For Zn3Sb2 (Pn-3m), the pressure is changed until the lattice parameter a comes to 6.22 Å, within 0.01 Å. Method: r2SCAN. Program: VASP. Runs are available only at 0, 1.5, 3 and 4.5 GPa.

The first run is at 0 GPa. It gives 6.28 Å. So far the value is too high. The search moves to 3 GPa because pressure usually shortens the lattice parameters. Result: 6.18 Å. By a straight line through the last two results, the target lies near 1.8 GPa. So the next run is at 1.5 GPa. It gives 6.22 Å. This meets the target of 6.22 Å. No further runs.